Goal: pick, from 9 crystals of space group I-4m2 that contain tellurium, a crystal with a lattice parameter a of 6.23 Å within 0.01 Å. The lattice parameter a comes from AM05 runs in VASP, one candidate at a time. The mean atomic mass is known beforehand for each candidate:

| candidate | mean atomic mass (u) |
|---|---|
| GeBiSbTe4 | 130.54 |
| GeBi2Te2Se2 | 129.10 |
| Sc2GeTe2Se2 | 82.24 |
| InGeBiTe4 | 129.55 |
| GeSb2Te4 | 118.08 |
| SnBi2Te4 | 149.58 |
| GeBiAsTe4 | 123.85 |
| PbBi2Te4 | 162.22 |
| GeBi2Te4 | 143.00 |

For crystals of space group I-4m2 that contain tellurium, earlier results link a higher mean atomic mass to a larger lattice parameter a in most cases, and the search follows this trend.

First, GeBiAsTe4 yields 5.97 Å.

Too low. The next choice is SnBi2Te4, with a higher mean atomic mass of 149.58 u, and it returns 6.24 Å.

That value meets the target, which identifies this crystal and ends the search.